Finding the biaxial strain in the (0001) plane that gives CuPt (R-3m) a chosen volume per atom

The task was to set the biaxial strain in the (0001) plane so that CuPt (R-3m) had a volume per atom of 13.02 Å³, within 0.01 Å³. Calculations with LDA in VASP answered it. Runs were possible only at -1, -0.5, 0, +0.5 and +1 %.

The first run was at +1 %. It gave 13.30 Å³. We had a value that was too high. The physics was clear: stretching a crystal usually gives it more volume. So 0 % came next. Its result was 13.15 Å³.

Fitting a straight line to the last two points gave about -0.87 %. At -1 %, the nearest available setting, the value was 13.00 Å³. One result at -1 % was on one side and one at 0 % on the other. We ran at -0.5 %, between them, and got 13.07 Å³. No setting met the tolerance. The target of 13.02 Å³ lay between the results of two neighbouring settings, -1 % and -0.5 %. Of the two, -1 % came closer, with 13.00 Å³. Joining the two results by a straight line gave about -0.86 % for the target.